### Search over biaxial strain in the (001) plane for a target mean nearest-neighbour distance of TaAl2W3Mo2 (C2)

Calculations with PBEsol in VASP 6.6.1 are used to find the biaxial strain in the (001) plane at which the mean nearest-neighbour distance of TaAl2W3Mo2 (C2) comes to 2.534 Å, within 0.001 Å. Calculations can be carried out only at the following settings: -1.5, -1, -0.5 and 0 %.

A first run was made at 0 %, giving 2.559 Å. It is known that stretching a crystal usually moves its atoms apart. As the current value is too high, −1 % is chosen for the next run, and a value of 2.542 Å is obtained. According to a straight line through the last two points, the target lies at about −1.47 %. A run at the nearest setting, −1.5 %, yielded 2.534 Å. The tolerance is met, so the search is ended here.